Which crystal to pick among crystals that contain magnesium for a target effective electron mass

Among 13 crystals that contain magnesium, the task is to find one with an effective electron mass of 0.100 mₑ, within 0.006 mₑ. Candidates were run with WC in SIESTA 5.4.2, one by one.

Earlier calculations give the following values of minimum direct gap for the candidates.

| candidate | minimum direct gap (eV) |
|---|---|
| Li2Mg2CS (P4mm) | 1.2 |
| MgSnO3 (R-3) | 2.5 |
| CaMgAsI (Pmm2) | 1.4 |
| Mg2ZnCdO4 (R3m) | 1.5 |
| Mg8Se3S5 (P3m1) | 2.6 |
| CaMgNF (I-4m2) | 0.9 |
| Mg3Hg2SeS4 (R3m) | 0.3 |
| MgZn2SeS2 (I-4m2) | 2.0 |
| MgZn2CdO4 (Pm) | 0.7 |
| MgPb2Br6 (P-3m1) | 2.9 |
| Mg2Zn3CdSe6 (P3m1) | 1.2 |
| Mg3HgSeS3 (P3m1) | 1.4 |
| MgS (P6_3mc) | 3.3 |

For crystals that contain magnesium, previous calculations suggest a simple rule: where the minimum direct gap is larger, the effective electron mass is mostly larger. The next candidate is picked accordingly. The search begins with Mg2ZnCdO4, which gives 0.246 mₑ. The result lies above the target. We therefore moved to a smaller minimum direct gap and tried Mg3Hg2SeS4 (0.3 eV), which gives 0.096 mₑ. That settles it. This crystal is the one looked for, after two runs in total.